The task is to find, among 9 crystals of the NiAs type, a crystal with a Grüneisen parameter of 1.929, give or take 0.030. Calculations with PET-OMAD-S, carried out in UPET, are made for one candidate after another.

The table below lists, for each candidate, the Debye temperature obtained in earlier calculations.

| candidate | elastic Debye temperature (K) |
|---|---|
| VAs | 499 |
| NiTe | 262 |
| PtBi | 172 |
| TiO | 868 |
| PdSb | 217 |
| PtPb | 144 |
| BaO | 259 |
| PdTe | 197 |
| RhTe | 242 |

Among crystals of the NiAs type, a higher Debye temperature has mostly gone together with a smaller Grüneisen parameter in earlier results, and the search uses this to decide which candidate to try.

The first candidate is PtPb, and its Grüneisen parameter comes out as 2.991.

That result is too high, so a crystal with a higher Debye temperature comes next: TiO, whose Debye temperature is 868 K. It gives 1.926.

This crystal is therefore the one the search was looking for.